**Finding the biaxial strain in the (0001) plane that gives ZrHf2Se3S3 (P3m1) its wanted in-plane stress**

For ZrHf2Se3S3 (P3m1), we search for the biaxial strain in the (0001) plane that yields an in-plane stress of 2.2 GPa within 0.2 GPa, running r2SCAN+D3(BJ) calculations in VASP 6.6.1. Only the settings -1.5, -0.75, +0.75 and +1.5 % enter the calculations, so the answer must come from among them.

The first run, at +0.75 %, gives 1.2 GPa.

The value so far is too low. Since more stretching needs more tensile stress, the search moves to +1.5 %, which gives 2.3 GPa.

This is within the tolerance of the target value, so the search ends.